## Step by step: setting the volume per atom of ZrSnPb2O6 (Pm) with the biaxial strain in the (001) plane

Here we search for the biaxial strain in the (001) plane that gives ZrSnPb2O6 (Pm) a volume per atom of 14.08 Å³, to within 0.02 Å³. The calculations are done with PBEsol, using VASP. To answer this, we work with a short list of settings: -0.75, 0, +0.75 and +1.5 %. No other settings can be used for the runs.

The search starts at 0 %, where the result is 14.15 Å³.

At this point the result is too high. Here a basic fact helps us: stretching a crystal usually gives it more volume. Following it, we choose -0.75 % for the next run and obtain 14.03 Å³.

The search ends without a matching setting. The target of 14.08 Å³ lies between the results for -0.75 % and 0 %, which are neighbouring settings, but neither result is within the tolerance. The closer of the two is -0.75 %, with 14.03 Å³. A straight line between the two results would reach the target at about -0.44 %.